ZnO (wurtzite): finding the biaxial strain in the (0001) plane that gives the wanted mean nearest-neighbour distance

At what biaxial strain in the (0001) plane does the mean nearest-neighbour distance of ZnO (wurtzite) come to 1.933 Å within 0.001 Å? I determined this with LDA calculations in GPAW. The available runs cover -2.25, -1.5, -0.75 and 0 % and nothing in between.

At −1.5 % the result is 1.929 Å. At this point the value was too low, and it is known that stretching a crystal usually moves its atoms apart. Following that, I tried 0 %, which gave 1.938 Å. From a straight line through the last two runs I expect the target near −0.83 %, so I go to −0.75 %, the closest available. The result is 1.933 Å. That is close enough, so no further runs were needed.

The table below gives every run, in the order in which I ran them.

```
strain (%)  mean nearest-neighbour distance (Å)
−1.5                                      1.929
0                                         1.938
−0.75                                     1.933
```